The question was at which strain along [001] under uniaxial stress the minimum direct gap of PtS (P4_2/mmc) reaches 0.55 eV, to within 0.01 eV. I've tried to answer it with PBEsol calculations in VASP 6.6.1. The calculations can only be run at -2.25, -1.5, -0.75 and 0 %.

Starting at 0 %, I obtained 0.46 eV. The opening run took the setting at one limit of the range and fell short. Every remaining candidate therefore lay on one side, and -1.5 % came next, giving 0.55 eV. That falls within the tolerance, so no further runs were needed.